Target: a band gap of 1.21 eV, within 0.03 eV, among 9 crystals that contain sulfur. Each candidate is calculated separately with SCAN+rVV10 in VASP 6.6.1. All structures come from an earlier relaxation with HSE06+D3.

The mean atomic mass is already known for each candidate:

| candidate | structure | mean atomic mass (u) |
|---|---|---|
| NbS3 | P-1 | 47.27 |
| CS2 | Pbcn | 25.38 |
| Bi2Se2S | R-3m | 121.59 |
| Bi2Te2S | R-3m | 141.04 |
| Bi4Te3SeS2 | Cm | 136.18 |
| Bi4TeSe3S2 | Cm | 126.46 |
| H15C14SO | P-1 | 7.46 |
| Bi2TeSeS | C2/m | 131.32 |
| Zr3SeS5 | R3 | 56.99 |

For crystals that contain sulfur, previous results show the band gap is mostly smaller where the mean atomic mass is higher. We use this to pick the next candidate.

Candidate 1 is Bi2TeSeS, with a band gap of 0.45 eV. Too low. Going to a lower mean atomic mass, I picked Bi2Se2S (121.59 u), which gives 0.52 eV. The last two results, joined by a straight line, point to a mean atomic mass of about 25.68 u. Among the candidates left, CS2 is nearest, with 25.38 u, and gives 3.39 eV. The result is above the target, so the next candidate should have a higher mean atomic mass. Zr3SeS5 has 56.99 u and comes out at 1.20 eV. So this crystal is the one, and no further candidates need checking.